Elastic constant C11 across crystals that contain barium

Target: an elastic constant C11 of 55 GPa, within 6 GPa. The candidates are 11 crystals that contain barium. We run PET-OMat-S calculations in UPET 0.3.1, one crystal after another. Earlier calculations give the mean nearest-neighbour distance of each candidate. The table below lists them.

| candidate | structure | mean nearest-neighbour distance (Å) |
|---|---|---|
| Ba2MgTeO6 | Fm-3m | 2.17 |
| Ba2HfMnO6 | P4/mmm | 2.18 |
| CsBaI3 | cubic perovskite | 3.68 |
| BaSe | rock salt | 3.34 |
| K3BaSe2Br | P4/mmm | 3.29 |
| BaCd2P2 | P-3m1 | 2.81 |
| Cs2Ba3Sr3 | R3m | 4.41 |
| BaMg2Bi2 | P-3m1 | 3.11 |
| Ba2Pd4Sb3P | P4mm | 2.81 |
| BaMnPb2 | I4/mmm | 3.15 |
| Ba2NaLiAs2 | P-62m | 3.11 |

The choice is guided by earlier results for crystals that contain barium. They show that a larger mean nearest-neighbour distance mostly comes with a lower elastic constant C11.

The search begins with BaCd2P2, which gives 96 GPa. Since the value is too high, we look for a larger mean nearest-neighbour distance. BaMg2Bi2 has 3.11 Å. It gives 58 GPa. This crystal meets the target of 55 GPa within the tolerance. We stop here, after two runs.